Suppose we need a maximum zone-centre phonon frequency without LO shift of 497.28 cm⁻¹, within 20.00 cm⁻¹, and have 12 crystals that contain bismuth to choose from. Using MACE-MPA-0 in MACE 0.3.16, we calculate the maximum zone-centre phonon frequency without LO shift of one candidate after another.

Here is the volume per atom of each candidate, as found in earlier calculations.

| candidate | structure | volume per atom (Å³) |
|---|---|---|
| KSn2BiO6 | Pmm2 | 14.17 |
| NaBiO2 | C2/m | 17.93 |
| Ca2LiBiO4 | P4/mmm | 15.03 |
| NbPb2BiO6 | P4/mmm | 15.67 |
| AlNi3Bi | P-6m2 | 15.66 |
| NaBiTe2 | I4_1/amd | 33.10 |
| NaCaNbBiO6 | F-43m | 14.88 |
| TiRuBi2O6 | R-3m | 13.14 |
| Na2VBiO6 | R3 | 12.46 |
| ScBiO3 | I4/mcm | 13.42 |
| Ni3SnBi | P-6m2 | 16.83 |
| NiBi2 | P31m | 24.82 |

In earlier results for crystals that contain bismuth, the maximum zone-centre phonon frequency without LO shift mostly falls as the volume per atom rises, so a larger volume per atom points to a lower maximum zone-centre phonon frequency without LO shift. This guides our choice.

Starting with ScBiO3, we get a maximum zone-centre phonon frequency without LO shift of 706.05 cm⁻¹. Too high. We pick a crystal with a larger volume per atom, NaBiO2 (17.93 Å³), and get 497.11 cm⁻¹. This is the crystal we were looking for.